Target: a density of states near the Fermi level of 0.625 states/eV per atom for PtRhO4 (Pmmm), to within 0.005 states/eV per atom, by varying the biaxial strain in the (001) plane. Calculations were done with optB88-vdW in VASP 6.6.1. The crystal structures had been relaxed beforehand with PBE. We can carry out calculations at -2.4, -1.2, 0, +1.2 and +2.4 %, and at no other settings.

We started at 0 %, which gives 0.572 states/eV per atom. That is too low, and one run does not show which way to go, so we tried +1.2 % next, which gives 0.600 states/eV per atom. From the last two runs, a linear estimate gives roughly +2.3 %. The run at +2.4 %, the closest available, yields 0.626 states/eV per atom. That meets the tolerance, and the search finishes after three runs.